The goal was to identify which of 10 single layers has an electron affinity of 5.416 eV to within 0.080 eV. For this purpose, the electron affinity was calculated with PBE in SIESTA, one candidate after another. For each candidate, the band gap obtained in earlier calculations is given in the table below.

| candidate | band gap (eV) |
|---|---|
| SnPbI4 | 2.2 |
| GeSnSb4Te8 | 0.6 |
| In2Se3 | 0.5 |
| Y2Te3 | 1.2 |
| HfSn3Se8 | 0.3 |
| ScTeCl | 2.0 |
| CaZnCl4 | 4.3 |
| HfSnS4 | 0.3 |
| TaInP2Br2 | 0.4 |
| TlTeCl | 1.2 |

Earlier results for single layers show that those with a larger band gap mostly have a smaller electron affinity, and this trend guided the choice among the candidates.

The first candidate, Y2Te3, gives an electron affinity of 4.574 eV. As the value lies below the target, the search continued with HfSnS4, which has a smaller band gap of 0.3 eV and gives 6.317 eV. Going by a linear estimate through the last two results, the target lies at a band gap near 0.8 eV. Among the remaining crystals, GeSnSb4Te8 is closest with 0.6 eV, and it gives 4.240 eV. A straight line through the last two results puts the target at a band gap of about 0.4 eV. Of those left, TaInP2Br2 comes nearest (0.4 eV), and it gives 5.392 eV. With agreement within the tolerance, this crystal is the one sought, found after four runs.